Let's find, for Al2PN (P3m1), the biaxial strain in the (0001) plane at which the in-plane stress is −2.4 GPa, allowing 0.5 GPa either way. The calculations are done with PBEsol in GPAW. The runs available to us cover -2, -1, +1 and +2 %, and nothing in between.

Our first run is at +2 %, and it returns 4.1 GPa. So far the result is too high. We know that more stretching needs more tensile stress. That points us to +1 %, which comes out at 2.0 GPa. From a linear estimate based on the last two runs, the target should be near −1.1 %, so the next run is at −1 %, the nearest available, giving −2.4 GPa. So we are within the tolerance of the target and can stop here.